The strain along [010] under uniaxial stress required for a chosen mean nearest-neighbour distance in LiAuTe (Fddd)

Question: at which strain along [010] under uniaxial stress does the mean nearest-neighbour distance of LiAuTe (Fddd) reach 2.680 Å, within 0.002 Å? We answer it with calculations using PBE in VASP 6.6.1. The available settings are -3, -1.5, 0, +1.5 and +3 %. There are no runs at any other setting.

We start at 0 %. That gives 2.695 Å.

The value so far is too high. Since stretching a crystal usually moves its atoms apart, the next setting to try is -3 %, on the side that this points to. It gives 2.679 Å.

Inside the tolerance. The search finishes after two runs.

Exactly 2.680 Å lies at about -2.81 %, interpolated between runs.